The strain along [001] under uniaxial stress is sought at which the band gap of BiSbO4 (Cmmm) reaches 0.766 eV, within 0.008 eV. This is answered by calculations with RPBE+D3 in GPAW 26.7.0. A separate method, PBE, was used earlier to relax the structures. Runs are possible only at 0, +0.8, +1.6 and +2.4 %.

At 0 %, a first value of 0.870 eV is obtained. Too high a value was returned by the first run. That run had been made at an extreme setting. For this reason the remaining candidates all lie on one side, and +0.8 % is taken next. The result is 0.816 eV. The target is placed at about +1.54 % by a straight line through the last two runs. The run at +1.6 %, the nearest setting, gives 0.762 eV. The target of 0.766 eV is therefore reached within the tolerance. The search stops here.